**Selecting from crystals with the spinel structure by maximum zone-centre phonon frequency without LO shift**

Which of 12 crystals with the spinel structure has a maximum zone-centre phonon frequency without LO shift of 622.33 cm⁻¹, within 20.00 cm⁻¹? To answer this, we calculate the maximum zone-centre phonon frequency without LO shift with PET-OMat-S in UPET, one candidate at a time. The following table lists the candidates together with their mean atomic mass, which is already known.

| candidate | mean atomic mass (u) |
|---|---|
| Ni2AgTe4 | 105.09 |
| TiNi2O4 | 32.75 |
| ZnIn2O4 | 51.29 |
| ZrFe2O4 | 38.13 |
| Al2CdS4 | 42.09 |
| MgIn2O4 | 45.42 |
| In2CdO4 | 58.01 |
| MnIn2O4 | 49.80 |
| ZnCr2Te4 | 97.11 |
| ZnFe2Se4 | 70.42 |
| Cr2NiSe4 | 68.37 |
| LiCo2O4 | 26.97 |

For crystals with the spinel structure, a higher mean atomic mass has mostly gone together with a lower maximum zone-centre phonon frequency without LO shift in earlier results. We use this to decide which candidate to try. Our first choice is MnIn2O4, and its maximum zone-centre phonon frequency without LO shift turns out to be 551.96 cm⁻¹. Below the target: a lower mean atomic mass is needed, and Al2CdS4, at 42.09 u, gives 408.13 cm⁻¹. The rule of thumb does not hold for Al2CdS4, whose result lies further from the target. Clearly more than the mean atomic mass counts here, and we continue. As the value falls short of the target, a crystal with a lower mean atomic mass is chosen next. This is LiCo2O4, at 26.97 u, and the result is 610.58 cm⁻¹. This matches the target within the tolerance, so this crystal is the one we were looking for.